# Finding the biaxial strain in the (001) plane at which Al4CoNi3 (P4/mmm) reaches a target mean nearest-neighbour distance

At which biaxial strain in the (001) plane does the mean nearest-neighbour distance of Al4CoNi3 (P4/mmm) come to 2.4634 Å, within 0.0008 Å? Calculations with PBEsol, run in VASP 6.6.1, are used to settle this. The available settings are -1.5, -0.75, 0, +0.75 and +1.5 %, and runs at any other setting are not possible.

A first calculation at 0 % yields 2.4686 Å. It is known that stretching a crystal usually moves its atoms apart. With the value so far too high, the workflow continues on the side this indicates and calculates -1.5 %, which yields 2.4628 Å. The result is within the tolerance, so the workflow accepts it and stops the search.